Finding the pressure that gives MgCd2S3 (P6_3mc) the wanted mean nearest-neighbour distance

At which pressure does the mean nearest-neighbour distance of MgCd2S3 (P6_3mc) reach 2.445 Å, within 0.003 Å? I answer this question with r2SCAN calculations in GPAW 26.7.0. I can only run the calculation at the following settings: 0, 1.5, 3, 4.5 and 6 GPa.

I begin at 0 GPa, which gives 2.497 Å. My result is too high at this point. Since pressure usually brings the atoms closer together, the next setting should be 3 GPa. It gives 2.460 Å. A linear estimate based on the last two runs gives about 4.2 GPa. Since 4.5 GPa is the nearest setting available, I run it and find 2.444 Å. This result lies within the tolerance of the target value, so no further run is needed.